For Ti3GeO8 (R3m), the biaxial strain in the (0001) plane is varied until the volume per atom equals 23.94 Å³ within 0.04 Å³. Each run uses PBEsol in VASP 6.6.1. Runs are possible only at the following settings: 0, +1.2, +2.4 and +3.6 %.

The search starts at 0 %, which gives 23.40 Å³. With the result too low, the search turns to the side indicated by physics: stretching a crystal usually gives it more volume. Accordingly, +1.2 % is run next and returns 23.62 Å³. By a linear estimate through the last two points, the target lies at about +2.9 %. The next run uses +2.4 % and yields 23.83 Å³. The last step moved the value in the right direction but not far enough. The next run goes further, to +3.6 %, and gives 24.04 Å³. The search stops here without success. 23.94 Å³ falls between the results for +2.4 % and +3.6 %, which are adjacent settings, and neither comes within the tolerance. The nearest value, 24.04 Å³, belongs to +3.6 %. Interpolating linearly gives about +3.0 % for the target.